Target: a mean nearest-neighbour distance of 2.5270 Å (tolerance 0.0005 Å) for HfS2 (single layer), adjusted through the strain along a shortest lattice vector under uniaxial stress. Method: PBEsol, VASP 6.6.1. The computed settings are restricted to 0, +1, +2 and +4 %.

The search starts at +1 %, with a result of 2.5244 Å. Since the result falls short of the target and one run does not indicate the direction, a second calculation was made at +2 %. It yields 2.5220 Å. From a straight line through the previous two runs, the target is expected at about -0.1 %. The next run was therefore made at 0 % and gives 2.5267 Å. This value lies within the tolerance of the target, and the search stops here.